Using PBE+D3(BJ) in VASP 6.6.1, we calculate the lattice parameter a of one candidate after another from 13 crystals with the cubic perovskite structure until one comes within 0.09 Å of 4.50 Å.

The mean atomic mass is already known for every candidate and is listed in the table below.

| candidate | mean atomic mass (u) |
|---|---|
| CsTlCl3 | 88.73 |
| CsTlBr3 | 115.40 |
| LiMgF3 | 17.65 |
| CsTlF3 | 78.86 |
| CsHgBr3 | 114.64 |
| CsSnBr3 | 98.27 |
| CsTlI3 | 143.60 |
| CsPbI3 | 144.16 |
| CsPbCl3 | 89.29 |
| MgAgF3 | 37.83 |
| CsCaBr3 | 82.54 |
| AlInO3 | 37.96 |
| RbCdF3 | 50.97 |

The choice is guided by earlier results for crystals with the cubic perovskite structure, in which those with a higher mean atomic mass mostly have a larger lattice parameter a as well. For the first candidate, CsCaBr3, the lattice parameter a comes out at 5.68 Å. That is too high, so the next candidate is a crystal with a lower mean atomic mass: MgAgF3, whose mean atomic mass is 37.83 u. It gives 3.94 Å. From the last two results, a straight line suggests a mean atomic mass of about 52.22 u. The remaining candidate closest to this is RbCdF3 (50.97 u), giving 4.47 Å. That matches the target, 4.50 Å, and the search ends here.